Screening of crystals of space group R-3m for a target transverse speed of sound

Among 13 crystals of space group R-3m, the aim was to find one with a transverse speed of sound of 4.392 km/s within 0.100 km/s. The transverse speed of sound was calculated for one candidate at a time with PBEsol in VASP. The search was guided by the known mean atomic mass of each candidate, given in the table below.

| candidate | mean atomic mass (u) |
|---|---|
| NaCu3O2 | 40.94 |
| Sb4C3 | 74.72 |
| MnPt | 125.01 |
| GaAs | 72.32 |
| P | 30.97 |
| GeSb2Te2Se2 | 104.18 |
| KLuTe2 | 117.32 |
| LiSbTe2 | 95.97 |
| SrSi2 | 47.93 |
| KYF4 | 34.00 |
| Ti2VB6 | 23.50 |
| Mg3ZnO4 | 25.29 |
| SiGe | 50.36 |

Earlier results for crystals of space group R-3m showed that those with a higher mean atomic mass mostly had a lower transverse speed of sound. This guided the choice of candidates.

The initial candidate, GaAs, gave a transverse speed of sound of 2.789 km/s.

As the last result was too low, the search moved to a lower mean atomic mass and took NaCu3O2 (40.94 u), giving 1.180 km/s.

The result for NaCu3O2 moved away from the target, against the rule of thumb, so the mean atomic mass did not determine the outcome by itself. The search continued. The next candidate, Ti2VB6, was chosen for its lower mean atomic mass of 23.50 u, because the previous value was too low. It gave 7.359 km/s.

The straight line through the previous two results reached the target at a mean atomic mass of about 31.87 u. Among those left, P was nearest, at 30.97 u, and its result was 4.432 km/s.

At 4.432 km/s, the value for P satisfied the target.